Calculations with PBEsol in VASP are made for one candidate at a time to find which of 13 crystals that contain lithium has a band gap of 2.7 eV to within 0.1 eV. Earlier calculations give the following values of formation energy for the candidates.

```
candidate           formation energy (eV/atom)
Li3AlN2 (I4_1/amd)                       -0.51
Li2ZnCdF6 (R3)                           -2.51
LiAuPbN2 (P-4m2)                          0.69
LiMgGa2 (P2/m)                           -0.23
BaLi2O2 (I4_1/amd)                       -2.02
Li2TiWO6 (R3)                            -2.55
LiPt4Bi2P (P4/mmm)                       -0.19
Li2CdAg3 (P-3m1)                         -0.18
NaLiW2O4 (C2/m)                          -1.79
Li2Sc2Te3Se (R3m)                        -0.99
NaLiTa2S6 (Amm2)                         -0.85
Li4BiH4 (I4/m)                           -0.19
Na2Li2SO (R-3m)                          -1.14
```

Among crystals that contain lithium, a higher formation energy has mostly gone with a smaller band gap in earlier results, and the search uses this to choose the next candidate.

1. The search begins with LiPt4Bi2P, for which the result is 0.0 eV.
2. The value falls short of the target. Next is NaLiW2O4, which has a lower formation energy (-1.79 eV/atom). Result: 0.0 eV.
3. Too low. Moving to a lower formation energy, Li2TiWO6 (-2.55 eV/atom) is calculated and yields 3.6 eV.
4. A straight line through the two latest points meets the target near a formation energy of -2.36 eV/atom, so Li2ZnCdF6 (-2.51 eV/atom) is chosen. Result: 3.8 eV.
5. Against the rule of thumb, the result for Li2ZnCdF6 increased the distance to the target. Formation energy does not account for everything, so further candidates are calculated. Since the result is above target, BaLi2O2 is chosen for its higher formation energy of -2.02 eV/atom. It gives 2.8 eV.

That matches the target of 2.7 eV, so this crystal is the one sought. The search is complete after five runs.